Target mean nearest-neighbour distance for K2NaAsCl6 (Fm-3m): a scan over pressure

The target is a mean nearest-neighbour distance of 2.670 Å for K2NaAsCl6 (Fm-3m), with a tolerance of 0.004 Å. The setting varied is the pressure. Each run uses r2SCAN+D3(BJ) in GPAW. Calculations could be carried out at 0, 1, 2 and 4 GPa and at no other settings.

We begin at 4 GPa. The result is 2.635 Å. The value obtained so far is too low. Since pressure usually brings the atoms closer together, the search moves to 2 GPa. This run gives 2.670 Å. This value meets the target of 2.670 Å within the tolerance. The search is complete.